## Selecting from crystals of four elements by formation energy

Target: a formation energy of -0.6278 eV/atom ± 0.1000 eV/atom, sought among 14 crystals of four elements. Each candidate is a separate rSCAN calculation in VASP.

The candidates and their volumes per atom, as obtained in earlier calculations, are as follows:

| candidate | structure | volume per atom (Å³) |
|---|---|---|
| Al3Ga2As3P2 | R3m | 21.826 |
| BaSrHf2O6 | Amm2 | 14.083 |
| ZrTi2VSi8 | Pmm2 | 14.491 |
| AlInSbAs | P3m1 | 28.932 |
| ZrTiGe2O6 | I4mm | 13.346 |
| WMoSb2P2 | Cm | 18.129 |
| ScAlIn2N4 | Pm | 13.848 |
| HfTiPb2O6 | P4mm | 13.336 |
| Al4Bi2SbAs | P-42m | 29.114 |
| AlGaSbAs | R3m | 26.140 |
| MgCd2Te2S | I-4m2 | 31.174 |
| Ti4PdPt3Si4 | P-43m | 16.774 |
| NbVAg2O6 | Fm-3m | 11.598 |
| Zn5TeSeS3 | Imm2 | 21.812 |

Earlier results for crystals of four elements show that those with a larger volume per atom mostly have a higher formation energy, and this guided the choice of candidates.

1. A first calculation for Al4Bi2SbAs returns -0.1817 eV/atom.
2. With the result too high, the next choice is AlGaSbAs, which has a smaller volume per atom (26.140 Å³). The calculation gives -0.3339 eV/atom.
3. Taking the last two results as points on a straight line places the target at a volume per atom near 20.397 Å³. With 21.812 Å³, Zn5TeSeS3 is the nearest remaining candidate. It gives -0.8352 eV/atom.
4. On a linear estimate the target corresponds to a volume per atom of about 23.603 Å³. Among those left, Al3Ga2As3P2 lies closest with 21.826 Å³. Its result is -0.5968 eV/atom.

The search ends with this crystal, whose result is within the tolerance.